We are looking for a crystal among 10 crystals of space group R3m that contain selenium whose maximum zone-centre phonon frequency without LO shift is 277.3 cm⁻¹ to within 10.0 cm⁻¹. The maximum zone-centre phonon frequency without LO shift is calculated for one candidate after another, using PBE+D3(BJ) in VASP. For each candidate, the volume per atom is known from previous calculations. These values are collected here.

| candidate | volume per atom (Å³) |
|---|---|
| Al2SeS | 22.9 |
| InSbTeSe2 | 27.4 |
| SnSb2Te2Se2 | 28.9 |
| Sc2TeSe2 | 24.7 |
| Zn2TeSe | 25.4 |
| HgPbSe2 | 32.0 |
| As2Te2Se | 25.2 |
| AsPTe2Se | 24.3 |
| LiBSe2 | 17.6 |
| InBi3Se3S3 | 26.0 |

A useful guide here comes from earlier results for crystals of space group R3m that contain selenium. In these, a larger volume per atom is mostly found together with a lower maximum zone-centre phonon frequency without LO shift, and we chose candidates accordingly. The calculation for InBi3Se3S3, the first candidate, gives 254.1 cm⁻¹. We need to bring the value up, so the next crystal should have a smaller volume per atom. We pick Zn2TeSe (25.4 Å³) and get 213.4 cm⁻¹. The result for Zn2TeSe moved away from the target, against the rule of thumb. So the volume per atom is not all that counts, and we continue the search. Since we are below the target, we look for a smaller volume per atom. For Sc2TeSe2 it is 24.7 Å³, and the result is 279.0 cm⁻¹. The calculation for Sc2TeSe2 gives 279.0 cm⁻¹, which meets the target. We needed three runs in all.